# Reaching a set volume per atom in BAs (zinc blende) by adjusting the biaxial strain in the (001) plane

This section searches for the biaxial strain in the (001) plane at which BAs (zinc blende) has a volume per atom of 13.61 Å³, within 0.03 Å³. The runs use PET-OMat-S in UPET 0.3.1. No values are stored for settings other than -2.4, -1.6, -0.8 and 0 %.

A first calculation at 0 % yields 13.98 Å³.

The value so far is too high. Since stretching a crystal usually gives it more volume, the next run uses -1.6 %, which gives 13.63 Å³.

This is within the tolerance, so the search ends here.